## Candidates among crystals of space group Fm-3m for a set formation energy

PBEsol calculations in GPAW 26.7.0 are run on 12 crystals of space group Fm-3m, one at a time, until one shows a formation energy of -2.79 eV/atom within 0.10 eV/atom.

The table lists the mean nearest-neighbour distance of each candidate, taken from earlier calculations.

```json
[
  {"candidate": "ScTaPb2O6", "mean nearest-neighbour distance (Å)": 2.17},
  {"candidate": "CaMoPb2O6", "mean nearest-neighbour distance (Å)": 2.14},
  {"candidate": "K2YCuI6", "mean nearest-neighbour distance (Å)": 3.07},
  {"candidate": "Li6CdBr8", "mean nearest-neighbour distance (Å)": 2.73},
  {"candidate": "Cs2IrCl6", "mean nearest-neighbour distance (Å)": 2.60},
  {"candidate": "Mn3Ga", "mean nearest-neighbour distance (Å)": 2.45},
  {"candidate": "Ba2TiPbO6", "mean nearest-neighbour distance (Å)": 2.17},
  {"candidate": "K2InAgCl6", "mean nearest-neighbour distance (Å)": 2.74},
  {"candidate": "Sr2TiSnO6", "mean nearest-neighbour distance (Å)": 2.13},
  {"candidate": "ScPb2PTe6", "mean nearest-neighbour distance (Å)": 2.85},
  {"candidate": "Ni3Sn", "mean nearest-neighbour distance (Å)": 2.53},
  {"candidate": "Ca2TiBiO6", "mean nearest-neighbour distance (Å)": 2.14}
]
```

The choice follows a trend from earlier results for crystals of space group Fm-3m: where the mean nearest-neighbour distance is larger, the formation energy is mostly higher as well. For Ni3Sn, the first candidate, the calculated formation energy is -0.18 eV/atom. The value is too high. Moving to a smaller mean nearest-neighbour distance, we take Sr2TiSnO6, whose mean nearest-neighbour distance is 2.13 Å, and obtain -2.76 eV/atom. That matches the target of -2.79 eV/atom, and the search among the crystals stops here.